**Finding the biaxial strain in the (0001) plane that gives Si5C (P-6m2) a target volume per atom**

The task is to find the biaxial strain in the (0001) plane that gives Si5C (P-6m2) a volume per atom of 16.46 Å³, to within 0.02 Å³. The runs use Tersoff in LAMMPS 22 Jul 2025. Calculations are available only at the following settings: -0.5, 0, +0.5 and +1 %.

At +1 %, the result is 16.58 Å³. So far the result is too high. It is known that stretching a crystal usually gives it more volume. The search therefore continues with 0 % and obtains 16.33 Å³. The linear estimate from the last two runs is about +0.52 %. We take +0.5 %, the nearest setting available, and obtain 16.45 Å³. The search is complete, since the result now meets the target of 16.46 Å³ within the tolerance. It used three runs.